# Searching among crystals that contain indium for a target shear modulus

The aim is to find which of 12 crystals that contain indium has a shear modulus of 20.18 GPa, within 1.00 GPa. The shear modulus is calculated for one candidate at a time with PET-MAD-S 1.6+D3(BJ) in UPET 0.3.1.

Earlier calculations give the following values of volume per atom for the candidates.

| candidate | volume per atom (Å³) |
|---|---|
| InBiSb4Te9 (Cm) | 32.81 |
| InSbTe2Se (Cm) | 30.19 |
| Al3GaInAs5 (Pm) | 23.56 |
| Ga5InTe6 (Cm) | 31.14 |
| GaInAsN (P3m1) | 18.66 |
| Al2GaIn2As5 (Pm) | 24.61 |
| Ga2InSb3 (Cm) | 30.40 |
| Al2InSb3 (I-4m2) | 30.75 |
| In8Te2Se3S3 (Pm) | 29.76 |
| Ga2In2TeSe3 (P3m1) | 28.35 |
| GaInHgTe4 (Ama2) | 33.47 |
| Sc4AlGaIn2N8 (Cm) | 10.85 |

For crystals that contain indium, earlier results show that a larger volume per atom mostly goes with a lower shear modulus, and the choice of candidates followed this trend. The first candidate is InSbTe2Se, and its shear modulus comes out as 10.44 GPa. Too low, so a crystal with a smaller volume per atom is tried: In8Te2Se3S3, at 29.76 Å³, which gives 14.39 GPa. This is too low, so a crystal with a smaller volume per atom is next: Ga2In2TeSe3, whose volume per atom is 28.35 Å³. It gives 16.55 GPa. The result is below the target, so we choose a crystal with a smaller volume per atom, namely Al2GaIn2As5 (24.61 Å³). It gives 33.00 GPa. The target was 20.18 GPa. Judging by the results and the guiding rule, this requires a volume per atom from 24.61 Å³ to 28.35 Å³. No candidate left to try has a value in this window, so the search stops. The nearest value found was 16.55 GPa, for Ga2In2TeSe3.